# Locating the thickness of a hydrogen-capped film with (10-10) faces at which SiC (wurtzite) attains a given minimum direct gap

The aim was to find the thickness of a hydrogen-capped film with (10-10) faces for which SiC (wurtzite) has a minimum direct gap of 3.061 eV, to a tolerance of 0.030 eV. Calculations were carried out with PBEsol+D3 in SIESTA 5.4.2. Runs are available at 5.3, 8, 10.7 and 13.3 Å and at no other settings.

The search started at 10.7 Å, where the value obtained was 2.895 eV. The value is too low, and one point alone does not indicate the direction of the trend. A second run at 5.3 Å gave 3.401 eV. As the target lies between the values at 5.3 Å and 10.7 Å, a calculation at 8 Å followed. This gave 3.054 eV. The result is within the tolerance, and no further runs were needed. In total the search took three runs.

For reference, the runs described above are summarised below in chronological order.

| thickness (Å) | minimum direct gap (eV) |
|---|---|
| 10.7 | 2.895 |
| 5.3 | 3.401 |
| 8 | 3.054 |